Effective hole mass of GaInSe2 (single layer) as a function of share of Ga replaced by Al

This search uses PBEsol in VASP to find out at which share of Ga replaced by Al the effective hole mass of GaInSe2 (single layer) comes to 3.100 mₑ, within 0.020 mₑ. The available settings are limited to 0, 33.3, 66.7 and 100 %.

The search opens with a run at 33.3 %. The result is 2.711 mₑ. The result falls short of the target. To see which way to go, a second run at 66.7 % follows, giving 2.836 mₑ. The result moved toward the target without reaching it, so 100 % comes next. It gives 3.105 mₑ. This result is within tolerance, and the search is done.